The question is which of 10 crystals of space group I4/mmm comes within 0.20 g/cm³ of a density of 8.05 g/cm³. Calculations with PBE+D3(BJ) in CP2K check one candidate at a time. The mean atomic mass of every candidate is already known:

| candidate | mean atomic mass (u) |
|---|---|
| InCd2 | 113.21 |
| Ca4Bi2O | 84.90 |
| K2MgH4 | 15.22 |
| In2Cu | 97.73 |
| Bi2SO2 | 96.40 |
| Zn3Pb2P2O2 | 78.28 |
| Rb3Na2Br5 | 70.19 |
| MgAl2 | 26.09 |
| Al3Sn | 49.91 |
| Ba8As4H2O | 94.42 |

Among crystals of space group I4/mmm, earlier results show that a higher mean atomic mass mostly goes with a higher density. This guides the choice.

1. The first calculation treats Ca4Bi2O and yields 5.37 g/cm³.
2. That is too low, so the next candidate has a higher mean atomic mass: InCd2, at 113.21 u. It gives 7.96 g/cm³.

This crystal meets the target of 8.05 g/cm³. The search ends after two runs.